At which strain along [11-20] under uniaxial stress does the transverse strain of PtSn (NiAs type) reach -0.76 %, within 0.07 %? We answer this with a series of PET-OMat-S calculations in UPET. Runs were possible at -2, -1, +1 and +2 % and at no other settings, which limits the question to these points.

A first calculation at -1 % gives 0.38 %.
The value so far was too high. Because a crystal that is stretched in one direction usually shrinks across it, the next run used +2 %, which gave -0.72 %.
This meets the target of -0.76 % within the tolerance, and the search stops.